We need the biaxial strain in the (0001) plane that brings the strain normal to the plane of Nb7Co6 (R-3m) to 1.7 %, within 0.2 %. Runs are made with PBEsol in VASP 6.6.1. The calculations cover -2, -1, +1 and +2 %. No other settings are available.

Start at +1 %. Result: -0.8 %. Current result: too low. From physics, a crystal that is stretched in a plane usually gets thinner across it. So the search moves to -2 %. Result: 1.7 %. This falls within the tolerance, and the search is done.